**Selection of a crystal with a required band gap from crystals of space group Cm**

This entry records the search for a crystal, among 14 crystals of space group Cm, with a band gap of 3.892 eV, within 0.060 eV. The band gap is calculated with MS2 in VASP 6.6.1, one candidate at a time. Relaxation of the crystal structures had been carried out beforehand with PBE. The mean atomic mass of each candidate is already known and is listed below.

| candidate | mean atomic mass (u) |
|---|---|
| Sr2ZnPdSi6 | 52 |
| InBN2 | 38 |
| SiGe11 | 69 |
| ScInN2 | 47 |
| MgZnCd2Te4 | 103 |
| GaInBSb3 | 93 |
| In2AsP | 84 |
| SiGeN2O | 29 |
| Ge2SnSe3 | 83 |
| In6As5P | 91 |
| InAlN2 | 42 |
| Al3GaB2P6 | 30 |
| Ta2SbPS2 | 96 |
| Ga4Sb3As | 90 |

For crystals of space group Cm, previous results show a tendency for the band gap to be smaller where the mean atomic mass is higher. This is used to guide the search.

The initial calculation, for Al3GaB2P6, returns 1.150 eV. This lies below the target. With its lower mean atomic mass of 29 u, SiGeN2O is calculated next and gives 3.912 eV. The target is reached for SiGeN2O, at 3.912 eV, after two runs in total.